Dependence of the mean nearest-neighbour distance of Mg2TiSiO6 (R3) on pressure

Calculations with rigid-ion Morse in LAMMPS are used to determine the pressure at which Mg2TiSiO6 (R3) has a mean nearest-neighbour distance of 1.8423 Å, within 0.0008 Å. Calculations are available only at 0, 3, 6 and 9 GPa, so the question can be answered only for these settings.

The first run, at 0 GPa, gives 1.8477 Å. It is known that pressure usually brings the atoms closer together. With the current value too high, the search therefore continues at 6 GPa, where the result is 1.8370 Å. According to a linear estimate from the last two runs, the target lies at about 3.0 GPa. A run at the nearest available setting, 3 GPa, gives 1.8423 Å. With 1.8423 Å at 3 GPa, the target of 1.8423 Å is met, and three runs were needed.

Listed in the table that follows are all of the runs discussed above, from first to last.

```
pressure (GPa)  mean nearest-neighbour distance (Å)
0                                            1.8477
6                                            1.8370
3                                            1.8423
```